For MoS2 (single layer), the share of Mo replaced by W is varied until the lattice parameter a comes within 0.0005 Å of 3.1283 Å, with each setting calculated in LAMMPS at the Stillinger-Weber level. Runs are restricted to the settings 0, 25, 50, 75 and 100 %.

The first run is made at 25 % and gives 3.1201 Å.

With the value too low and the direction unknown, the next run is placed at 75 %, where 3.1255 Å is found.

Since the last change brought the value closer but not yet to the target, a run at 100 %, beyond the previous setting, is carried out and yields 3.1283 Å.

This result is accepted as within the tolerance, and the search is concluded.